### The shortest interatomic distance of MgTe (zinc blende) as a function of isotropic strain

At what isotropic strain does the shortest interatomic distance of MgTe (zinc blende) reach 2.817 Å within 0.004 Å? Runs with PBEsol in the unnamed plane-wave code settle this. Calculations are available only at 0, +1, +2 and +3 %, so the answer must be chosen from these settings.

In the first run, at +3 %, the value obtained is 2.872 Å. Because stretching the lattice lengthens the bonds, a value that is too high calls for a move to +2 %. That setting gives 2.844 Å. The last two points, joined by a straight line, meet the target at roughly +1.0 %. The closest available setting is +1 %, with a result of 2.816 Å. With this result inside the tolerance, the search stops.